Among 8 crystals that contain lanthanum, we look for a volume per atom of 11.41 Å³ within 0.50 Å³. Candidates are run one after another with SCAN in VASP.

For guidance, the known mean atomic mass of every candidate is listed here.

| candidate | structure | mean atomic mass (u) |
|---|---|---|
| LaInAg2 | Heusler | 117.37 |
| LaLuAl2O6 | R32 | 46.38 |
| LaLuAl2O6 | P-3m1 | 46.38 |
| LaTiAl2O6 | P-3m1 | 33.67 |
| La6Ag2SiGeS14 | P3 | 66.61 |
| La3AgSiS7 | P6_3 | 64.76 |
| LaB6 | Pm-3m | 29.11 |
| LaZnPO | P4/nmm | 62.82 |

The choice is guided by earlier results for crystals that contain lanthanum: where the mean atomic mass is higher, the volume per atom is mostly larger as well.

The first candidate is LaB6, with a volume per atom of 10.16 Å³. The value lies below the target. Next is LaTiAl2O6, whose mean atomic mass of 33.67 u is higher, and it gives 11.52 Å³. That matches the target of 11.41 Å³, and the search among crystals stops here.